We looked for the biaxial strain in the (100) plane that brings the in-plane stress of HfPtSe4 (P2/m) to -2.3 GPa (tolerance 0.4 GPa), calculating with PBE+D3(BJ) in VASP 6.6.1. The settings open to us are limited to -3, -1.5, +1.5 and +3 %.

We started at -3 %, which gives -3.5 GPa. At this stage the value is too low. Given that more stretching needs more tensile stress, the next setting is -1.5 %, at -1.7 GPa. -2.3 GPa falls between the results for -3 % and -1.5 %, two adjacent settings, but neither result is within the tolerance, so no setting qualifies. The best is -1.5 %, with -1.7 GPa. A straight line between them meets the target at roughly -2.0 %.